Here we search for the pressure that gives TiSe5 (Cmcm) a lattice parameter a of 3.554 Å, within 0.001 Å. Each run is a calculation with rev-vdW-DF2 in VASP 6.6.1. The available settings are 0, 0.5, 1 and 1.5 GPa, and runs can only be done at these values.

For a start, we try 0.5 GPa, which gives 3.563 Å.

The value so far is too high. Since pressure usually shortens the lattice parameters, the next run uses 1 GPa, and it gives 3.554 Å.

Good, that lies within the tolerance of the target value. The search ends here.